**Finding the biaxial strain in the (001) plane that gives Pt2SiGe (Pmc2_1) a chosen density**

At what biaxial strain in the (001) plane does the density of Pt2SiGe (Pmc2_1) reach 13.19 g/cm³, to within 0.02 g/cm³? We answer this with calculations using PBEsol in GPAW 26.7.0. Only the settings -1, 0, +1 and +2 % are open to calculation, and no values in between can be tried.

The search opens with a run at 0 %, which gives 13.08 g/cm³. So far the value is too low. Physics gives a clear hint here: stretching a crystal usually lowers its density. Following that hint, we move to -1 % and obtain 13.19 g/cm³. The run at -1 %, with 13.19 g/cm³, meets the target, and we stop after two runs.